Calculations with r2SCAN+rVV10, carried out in VASP 6.6.1 for one candidate after another, are used to find which of 14 single layers that contain sulfur has an electron affinity of 4.38 eV within 0.08 eV. Before these calculations, all structures were relaxed with PBE+D3(BJ).

As a starting point, the band gap of each candidate is taken from earlier calculations and shown in the table.

```
candidate  band gap (eV)
TiSn2S6            0.882
Bi2Te2S            1.246
HfSn2S6            1.353
Ga2InSe2S          2.326
Bi2Se2S            1.276
WMoS4              1.925
Sb2S2IBr           2.081
Hf2SeS3            1.155
ZrS2               1.412
Hf3TeS5            0.171
ZrSnS4             0.570
MoSeS              1.783
PtSnS4             1.428
SnS2               1.875
```

For single layers that contain sulfur, earlier results link a larger band gap to a smaller electron affinity in most cases. The choice of the next candidate follows this rule.

Calculated first, Sb2S2IBr has an electron affinity of 3.79 eV.

With the last value too low, MoSeS is taken next, as its band gap (1.783 eV) is smaller. The calculation yields 3.99 eV.

A linear estimate from the two latest results places the target near a band gap of 1.202 eV. Among the remaining candidates, Bi2Te2S (1.246 eV) is closest, and its result is 4.39 eV.

With 4.39 eV, Bi2Te2S reaches the target of 4.38 eV within the tolerance. The search took three runs.